# Dependence of the density of CrMoO6 (Amm2) on biaxial strain in the (001) plane

At which biaxial strain in the (001) plane does CrMoO6 (Amm2) attain a density of 3.561 g/cm³, to within 0.006 g/cm³? This was determined from PBEsol calculations performed with Quantum ESPRESSO. Calculations are available only at the following settings: 0, +1.2, +2.4 and +3.6 %.

We began at 0 %, which yields 3.682 g/cm³. It is known that stretching a crystal usually lowers its density. As the value so far was too high, the search moved to +1.2 %, where the result was 3.646 g/cm³. The straight line through the last two points meets the target at roughly +4.0 %. We therefore ran +3.6 %, the nearest available setting, and obtained 3.559 g/cm³. The tolerance is thus satisfied, and the search terminates after three runs.